## Finding the strain along [110] under uniaxial stress that gives TiAl (P4/mmm) a chosen volume per atom

The target is a volume per atom of 15.34 Å³ for TiAl (P4/mmm), with a tolerance of 0.01 Å³. Runs with LDA in SIESTA are made at different values of the strain along [110] under uniaxial stress until it is met. Calculations are available only at -1, 0, +1 and +2 %.

The search begins at 0 %, which yields 15.38 Å³. Because stretching a crystal usually gives it more volume, the search can respond to a value that is too high in a definite way. It continues with -1 %. That run gives 15.34 Å³. This lies within the tolerance of the target, and the search ends.